## Search over share of S replaced by Te for a target Young's modulus in BaS (rock salt)

Calculations with PBEsol in VASP determine at which share of S replaced by Te the Young's modulus of BaS (rock salt) comes to 59 GPa within 1 GPa. The available settings are limited to 0, 25, 50, 75 and 100 %.

A first run at 0 % gives a value of 66 GPa. The result at the extreme setting exceeds the target, which leaves settings on a single side. Of these, 25 % is the next to run, and it returns 59 GPa. This value is within the tolerance, which ends the search.